The question addressed here is what biaxial strain in the (100) plane gives LaYTa2O8 (C2) a volume per atom of 12.960 Å³, to within 0.020 Å³. Each step is a calculation with SevenNet-l3i5, carried out in SevenNet. The available settings are limited to -2.4, -1.6, -0.8 and 0 %.

Run 1 is at 0 % and gives 13.354 Å³.

It is known that stretching a crystal usually gives it more volume. As the value at this point was too high, -1.6 % was chosen next and returned 13.096 Å³.

A straight line through the last two runs reaches the target at about -2.44 %. The nearest available setting is -2.4 %, which gives 12.965 Å³.

That lies close enough to 12.960 Å³, and the search stops after three runs.